### Selecting from crystals of space group P-3m1 by shear modulus

PET-MAD-S 1.6+D3(BJ) calculations in UPET 0.3.1, one candidate at a time, are used to find which of 10 crystals of space group P-3m1 reaches a shear modulus of 101 GPa within 1 GPa.

Earlier calculations give the volume per atom of each candidate:

| candidate | volume per atom (Å³) |
|---|---|
| YGa2N3 | 10.93 |
| ZrSn3S8 | 22.96 |
| YSc2F9 | 17.61 |
| ZrHfSe4 | 25.24 |
| CaPb3I8 | 41.94 |
| LiSbS2 | 20.05 |
| Cs2MgCdBr6 | 32.91 |
| WSeS | 19.31 |
| In2SeS | 27.81 |
| W2TeS3 | 19.64 |

Earlier results for crystals of space group P-3m1 show that a larger volume per atom mostly goes with a lower shear modulus, which guides the choice.

We start with ZrSn3S8, whose shear modulus comes out as 22 GPa.

This is too low, so a crystal with a smaller volume per atom follows: YGa2N3 (10.93 Å³), giving 102 GPa.

This crystal fulfils the requirement, and the search is complete after two runs.